Which of 16 films that contain silver has a work function of 4.15 eV, within 0.05 eV? The work function is computed one candidate at a time with PBEsol in VASP 6.6.1.

Previous calculations provide the mean nearest-neighbour distance for each candidate, listed below.

```
candidate,crystal structure,film,mean nearest-neighbour distance (Å)
CuAg3Sn2(010),Immm,4.2 Å,2.631
NiCu4Ag2(001),–,"8 Å, Ag at the surface",2.491
Co3AgPd(001),–,"8 Å, Ag at the surface",2.449
CuAgO4(110),Imma,8.1 Å,1.827
CuAg2Sn(010),P2_1/m,6.8 Å,2.732
Ag3Sn(100),Pmmn,7.2 Å,2.910
MgAg2(001),–,"10 Å, Ag at the surface",2.823
Mg2ScAg3(110),–,"7 Å, Mg at the surface",2.819
Ag6Au(11-20),R-3,11.4 Å,2.796
Al3Ag(001),C2/m,14.4 Å,2.742
NiAg(10-10),R-3m,3.9 Å,2.458
CaAg(100),Cmcm,4.0 Å,2.892
Ti2Ag2SiGe(100),Pmn2_1,7.6 Å,2.537
Mg2AgPt(110),P4/mmm,8.8 Å,2.693
In3Ag2(10-10),P-3m1,12.2 Å,2.816
Lu2ScAg3(110),–,"7 Å, Lu at the surface",2.879
```

The choice uses a trend from earlier results for films that contain silver: where the mean nearest-neighbour distance is larger, the work function is mostly smaller.

Starting with NiCu4Ag2(001): 4.48 eV. Too high. A larger mean nearest-neighbour distance should help, so CuAg3Sn2(010) (2.631 Å) comes next and yields 4.17 eV. So this one matches 4.15 eV, and the search ends here.